At what biaxial strain in the (0001) plane does the volume per atom of ZnBeTeSe (P3m1) come to 23.802 Å³, give or take 0.060 Å³? This search answers the question with optB88-vdW calculations run in SIESTA. Runs are available at -1.5, -0.75, 0, +0.75 and +1.5 % and at no other settings.

The first run, at 0 %, gives 23.174 Å³. The value obtained so far is too low. Since stretching a crystal usually gives it more volume, the next run uses +0.75 %, which gives 23.539 Å³.

The linear estimate from the last two runs is about +1.29 %. The nearest setting we can use is +1.5 %, and it gives 23.812 Å³. With 23.812 Å³ at +1.5 %, the target is met, and the search ends after three runs.